Question: which of these 14 crystals that contain tellurium reaches a volume per atom of 22.46 Å³, within 0.50 Å³? We answer it with PBEsol in SIESTA, one candidate per run. For every candidate, the mean atomic mass is known in advance. Here it is.

| candidate | structure | mean atomic mass (u) |
|---|---|---|
| Cu3TeS3Cl | R3m | 56 |
| SnPb2TeSe2 | Imm2 | 136 |
| Be4CdTe4S | Imm2 | 69 |
| PtTeSe | P3m1 | 134 |
| Sr3Te2Se | P-6m2 | 100 |
| ZrTe | Pnma | 109 |
| Sn4TeSe2S | C2/m | 99 |
| AgInTe2 | R-3m | 119 |
| Pb4TeSe3 | Imm2 | 149 |
| Mn2ZnTe4 | spinel | 98 |
| Zn5Te4S | R3m | 87 |
| Zn3Cd2Te3Se2 | R3m | 96 |
| Zn3CdTe4 | Pmm2 | 102 |
| SnPb3Te2Se2 | C2/m | 144 |

We use a trend from earlier results. In crystals that contain tellurium, a higher mean atomic mass usually comes with a larger volume per atom.

1. We start with AgInTe2. Its volume per atom comes out as 26.31 Å³.
2. The result is too high. Next comes a crystal with a lower mean atomic mass. We take Zn3Cd2Te3Se2 (96 u) and get 28.63 Å³.
3. The rule of thumb fails for Zn3Cd2Te3Se2. Its result moved away from the target. So the mean atomic mass alone does not decide it. We go on. Since the value is too high, a crystal with a lower mean atomic mass comes next. That is Cu3TeS3Cl, at 56 u, and it yields 19.72 Å³.
4. A linear estimate from the last two results gives a mean atomic mass of about 68 u. Among the crystals left, Be4CdTe4S is nearest, at 69 u. It gives 22.41 Å³.

This is the crystal we were looking for.